**Strain along [001] under uniaxial stress as a handle on the uniaxial stress of Si (diamond)**

The question here is which strain along [001] under uniaxial stress brings the uniaxial stress of Si (diamond) to 0.76 GPa, with a tolerance of 0.10 GPa. The runs were done with Tersoff in LAMMPS. We can run the calculations at -1.6, -0.8, +0.8 and +1.6 %, and at no other settings.

We start at -0.8 % and obtain -0.72 GPa.

The current result is too low. We know that more stretching needs more tensile stress, so we move to +1.6 %, and the value there is 1.47 GPa.

A linear estimate from the last two runs puts the target near +0.82 %. We run at +0.8 %, the closest setting available, and get 0.73 GPa.

That is close enough to the target of 0.76 GPa, and the search stops.